At which biaxial strain in its plane does the band gap of PbO (single layer) come to 5.104 eV, within 0.020 eV? I used GLLB-SC calculations in GPAW to find out. The structures used here were relaxed beforehand with PBE. Only the settings -2, -1, 0, +1 and +2 % are open to calculation here.

The first run, at 0 %, gives 4.998 eV. That is too low, and one run does not show which way to go, so I made a second run at -2 %. It gives 5.243 eV. Drawing a straight line through the last two points puts the target at about -0.9 %. At -1 %, the closest available setting, the result is 5.112 eV. I accepted this value, since it lies within the tolerance, and made no further runs.

The table below lists all runs described above, in the order in which I made them.

\begin{tabular}{lr}
\hline
strain (\%) & band gap (eV) \\
\hline
0 & 4.998 \\
-2 & 5.243 \\
-1 & 5.112 \\
\hline
\end{tabular}